### Volume per atom of ZnCdSe2 (R3m) as a function of biaxial strain in the (0001) plane

We seek the biaxial strain in the (0001) plane at which ZnCdSe2 (R3m) has a volume per atom of 24.133 Å³, to within 0.040 Å³. The volume per atom is calculated with LDA using VASP 6.6.1. Consider only -1, 0, +1 and +2 %, since runs at any other setting are not possible here.

At 0 %, the calculation yields 24.425 Å³. The current result is too high. It is known that stretching a crystal usually gives it more volume. The search therefore moves to -1 %, which gives 24.129 Å³. The tolerance is satisfied, and the search is complete. The exact value 24.133 Å³ corresponds, by interpolation between runs, to about -0.99 %.